The ionisation energy was to come to 5.380 eV, within 0.060 eV, for one of 16 films that contain aluminium. The candidates were calculated singly with HSE06@PBE in GPAW. The structures used here came from an earlier relaxation with PBE.

The candidates, with their band gap from earlier calculations, were as follows.

```
candidate             crystal structure                    film  band gap (eV)
AlGa2In3N6(10-10)                  P31m                   5.1 Å          1.571
AlGa2In3As3P3(10-10)               P31m                   6.2 Å          1.516
Al5InN6(10-10)                     P31m                  14.4 Å          3.656
Al2TeC(11-20)                       R3m                  11.0 Å          1.348
Al2GaAs2P(010)                     Imm2                  18.0 Å          1.687
Al2O3(11-20)                       R-3c                   4.8 Å          4.657
Al2SbAs(11-20)                      R3m                   6.3 Å          0.657
AlP(110)                    zinc blende                  13.6 Å          1.799
Al5GaAs4P2(010)                      Cm                   6.0 Å          0.975
Al10Ga5As9P6(100)                     –  10 Å, P at the surface          1.560
AlAs(110)                   zinc blende                  14.2 Å          1.516
AlGa3AsP3(010)                       Cm                   3.9 Å          2.626
AlInAsP(11-20)                      R3m                   4.1 Å          2.631
Al6Sb2AsP3(100)                      C2                  18.4 Å          1.365
AlH3(010)                          Pnnm                  11.1 Å          3.934
Al2Ga3As5(100)                     Imm2                   8.1 Å          1.753
```

The candidates were ordered using earlier results for films that contain aluminium: in those, a larger band gap mostly meant a higher ionisation energy. For Al6Sb2AsP3(100), the first candidate, the ionisation energy came out as 5.566 eV. Too high, so the search moved to a smaller band gap, choosing Al5GaAs4P2(010) at 0.975 eV. It gave 5.715 eV. With Al5GaAs4P2(010), the result moved away from the target despite its band gap. The rule of thumb did not hold here, and the search went on. Being too high, the result pointed to a smaller band gap. Al2SbAs(11-20) (0.657 eV) was calculated next and gave 5.392 eV. The crystal sought had been found, after three runs.